For ZrZnNi4 (F-43m), we look for the biaxial strain in the (110) plane that gives a density of 8.469 g/cm³, accepting a deviation of 0.010 g/cm³. The runs are done with UPET at the PET-OMat-S level. In this protocol, the allowed settings are fixed to -0.8, 0, +0.8 and +1.6 %. Intermediate settings cannot be run.

We start at 0 % and obtain 8.388 g/cm³. Known from physics: stretching a crystal usually lowers its density. With the current value too low, the search moves to -0.8 % and obtains 8.470 g/cm³. That is close enough to the target, and no further run is needed.